PBEsol calculations in the unnamed code are run on 10 crystals of space group P-31m that contain oxygen, one at a time, until one shows a bulk modulus of 176.11 GPa within 5.00 GPa.

The volume per atom of every candidate is known from earlier calculations and listed below.

```
candidate,volume per atom (Å³)
ZrGe2O6,10.47
SrBi2O6,15.95
ThSn2O6,13.84
CaCo2O6,11.11
ThZr2O6,14.06
Ti6NO2,11.85
CaIr2O6,12.67
CaRu2O6,12.38
CaRh2O6,12.36
Sc6O,20.14
```

Earlier results for crystals of space group P-31m that contain oxygen show that those with a larger volume per atom mostly have a lower bulk modulus. This guides the choice. We begin with SrBi2O6. Its bulk modulus comes out as 79.43 GPa. The result lies below the target. A crystal with a smaller volume per atom comes next, ZrGe2O6 (10.47 Å³), and gives 224.62 GPa. The last two results, joined by a straight line, point to a volume per atom of roughly 12.30 Å³. Among those left, CaRh2O6 is closest at 12.36 Å³, and its result is 100.82 GPa. By a linear estimate, the target corresponds to a volume per atom of about 11.21 Å³. The next candidate is CaCo2O6, nearest at 11.11 Å³, which gives 119.75 GPa. The search is complete without a hit. Its guiding rule, applied to the results, places the volume per atom of the wanted crystal between 10.47 Å³ and 11.11 Å³. All untried candidates fall outside this window. The closest value, 224.62 GPa, was found for ZrGe2O6.